I looked for the biaxial strain in the (0001) plane that brings the electronic permittivity of ScTlS2 (P6_3/mmc) to 9.130, within 0.030, using PBEsol in the unnamed plane-wave code. The calculations can only be done at -1, 0, +1 and +2 %. Any answer has to come from that set.

The first run, at 0 %, gives 9.387. That's too high, and from one run there's no telling which way to go, so the second run is at -1 %. It gives 9.585. Going by a straight line through the previous two points, the target should be near +1.3 %. At +1 %, the nearest setting on offer, the result is 9.214. Right direction, not enough distance. Going further to +2 % gives 9.066. So the search ends without a match. The results for +1 % and +2 % bracket 9.130, but both are outside the tolerance. The nearest is +2 % at 9.066, and a linear interpolation suggests the target would be reached at about +1.6 %.

Here is the complete set of runs in the order they were made:

```
strain (%)  electronic relative permittivity
0                                      9.387
-1                                     9.585
1                                      9.214
2                                      9.066
```